Searching films with (001) faces for a target electron affinity

The target is an electron affinity of 1.123 eV, within 0.200 eV. There are 15 films with (001) faces to choose from. Candidates are calculated one by one, using PBEsol in GPAW 26.7.0. Each candidate's band gap comes from an earlier calculation. The table gathers these values.

```
candidate	crystal structure	film	band gap (eV)
RbSO2F(001)	P2_1/m	13.6 Å	4.031
Sr2TiO4(001)	I4/mmm	18.8 Å	2.011
GeTe(001)	rock salt	10.7 Å	0.502
NaAsHF5(001)	–	8 Å, H at the surface	5.557
LuVO4(001)	I4_1/a	11.0 Å	2.497
RbCl(001)	rock salt	13.1 Å	4.809
TiO2(001)	C2/m	18.8 Å	2.540
TaNO(001)	C2/m	12.8 Å	1.625
NaF(001)	rock salt	11.6 Å	5.786
RbBr(001)	rock salt	17.0 Å	4.241
InI(001)	Cmcm	14.1 Å	1.473
Si2Sn3O10(001)	–	8 Å, Si at the surface	0.649
SnSO(001)	P2_13	8.6 Å	0.676
RbF(001)	rock salt	14.0 Å	5.027
PdPtSe2S2(001)	P2_1/c	11.2 Å	0.241
```

Earlier results cover films with (001) faces. In them, the electron affinity is mostly smaller where the band gap is larger. This helps decide which candidate to try. First comes TaNO(001). Its result is 4.474 eV. This lies above the target. A larger band gap should help. RbF(001) is taken next, with a band gap of 5.027 eV. The result is 0.729 eV. A linear estimate points to a band gap of roughly 4.669 eV. Of the remaining crystals, RbCl(001) is closest, with 4.809 eV. The calculation gives 1.242 eV. This is the crystal we were looking for.